## Which biaxial strain in the (001) plane gives BaSrHfTiO6 (P4/nmm) the density we want

So for BaSrHfTiO6 (P4/nmm), we're looking for the biaxial strain in the (001) plane where the density comes out at 6.729 g/cm³, within 0.010 g/cm³. The runs are PBE, done in the unnamed plane-wave code. We can't pick any setting we like. We can run at -2.25, -1.5, -0.75 and 0 %, and only there.

Let's begin at -2.25 %. We get 6.876 g/cm³. Right now we are too high. Here is the physics: stretching a crystal usually lowers its density. That points to -0.75 %. The result is 6.730 g/cm³. Close enough to 6.729 g/cm³. We can stop.